Which of the 10 point defects in crystals that contain oxygen has a substitution energy within 0.300 eV of 5.584 eV? I calculated the candidates in turn with MACE-MPA-0, using MACE.

From earlier calculations, the change in volume per atom is already available for all candidates:

```
candidate   crystal structure                      defect  change in volume (%)
MgZnO2                   P3m1  Cu-doped, cell of 36 atoms                 -0.03
Al2O3                    C2/m   N-doped, cell of 30 atoms                  0.69
Al2SiO5                   P-1  Cd-doped, cell of 32 atoms                  4.86
AlGaAg2O4               P-3m1  Si-doped, cell of 32 atoms                 -1.77
Ba2LaNbO6                C2/m  Ti-doped, cell of 40 atoms                 -1.37
Zn2Al3GaO8               R-3m  In-doped, cell of 28 atoms                  1.80
Zr2SiGeO8                 I-4  Hf-doped, cell of 24 atoms                 -0.78
Rb3CuO2                P2_1/c  Cs-doped, cell of 24 atoms                  0.92
ZnCdSiO4           I2_12_12_1  In-doped, cell of 28 atoms                  4.43
ZrTi3O8                  C222  In-doped, cell of 36 atoms                  2.22
```

Among point defects in crystals that contain oxygen, a larger change in volume per atom has generally gone together with a higher substitution energy in earlier results. The selection here is guided accordingly.

The first candidate is Hf-doped Zr2SiGeO8, with a calculated substitution energy of -0.494 eV. Since the result is below the target, I chose a crystal with a larger change in volume per atom, namely In-doped ZnCdSiO4 (4.43 %), which gave 5.817 eV. This crystal is accordingly the one that was being looked for, and no further candidates need to be examined.